To identify a crystal with an effective electron mass of 0.46 mₑ (tolerance 0.02 mₑ) among 10 crystals that contain hafnium, PBE calculations were run in GPAW for one candidate at a time.

Values of the minimum direct gap from earlier calculations are given for all candidates in the table that follows.

| candidate | minimum direct gap (eV) |
|---|---|
| HfSi5C6 (Pm) | 1.50 |
| ZrHfO4 (R-3m) | 3.62 |
| Zr3HfO8 (I-42m) | 4.26 |
| ZrHfGe2O8 (I-4m2) | 3.99 |
| Hf2SiPbO8 (P2) | 2.05 |
| ZrHf2O6 (C222) | 4.64 |
| HfPb3F10 (Pmmm) | 3.41 |
| HfPbO3 (Pbam) | 2.70 |
| Sr3HfTi2O9 (P4/mmm) | 2.11 |
| ZrHfPb2O6 (R3m) | 3.08 |

For crystals that contain hafnium, previous results indicated that a larger minimum direct gap was mostly accompanied by a larger effective electron mass. This trend was used to choose the next candidate.

The first candidate was HfPbO3, for which the effective electron mass came out as 0.34 mₑ.

Since the value fell short of the target, the next candidate had a larger minimum direct gap. This was HfPb3F10 (3.41 eV), which gave 0.46 mₑ.

This value agreed with the target of 0.46 mₑ within the tolerance, and the crystal was taken as the one sought.